This search looks for a crystal among 11 manganese-doped crystals whose change in volume per atom comes to -1.13 %, to within 0.10 %. Each is calculated in turn with rev-vdW-DF2 in VASP 6.6.1.

Distance to the site's neighbours of the candidates, from earlier calculations:

\begin{tabular}{lrrr}
\hline
candidate & crystal structure & defect & mean distance to neighbours (Å) \\
\hline
GeSb4Te7 & P-3m1 & Mn-doped, cell of 36 atoms & 2.8740 \\
FeClO & P2/c & Mn-doped, cell of 36 atoms & 1.8769 \\
CrAlCl2O2 & Pmm2 & Mn-doped, cell of 24 atoms & 2.0200 \\
Ga2In2Se3S & P3m1 & Mn-doped, cell of 32 atoms & 2.4257 \\
GeSb2Te2Se2 & R3m & Mn-doped, cell of 28 atoms & 2.7218 \\
TaCrS4 & P-6m2 & Mn-doped, cell of 24 atoms & 2.3137 \\
InSe & P6\_3/mmc & Mn-doped, cell of 32 atoms & 2.5275 \\
TiCl3 & P6\_3/mcm & Mn-doped, cell of 24 atoms & 2.4892 \\
TiTaTe4 & P-3m1 & Mn-doped, cell of 24 atoms & 2.6955 \\
LiHO & P4/nmm & Mn-doped, cell of 48 atoms & 2.1534 \\
Ti2TaMoSe8 & Pmm2 & Mn-doped, cell of 24 atoms & 2.4989 \\
\hline
\end{tabular}

The choice follows a trend seen before in manganese-doped crystals. A larger distance to the site's neighbours there mostly means a smaller change in volume per atom.

Starting point Mn-doped TaCrS4, result 0.15 %.

The result is above target, so Mn-doped InSe, with a larger distance to the site's neighbours of 2.5275 Å, is next. It gives -1.11 %.

Match found after two runs: this is the crystal that was sought.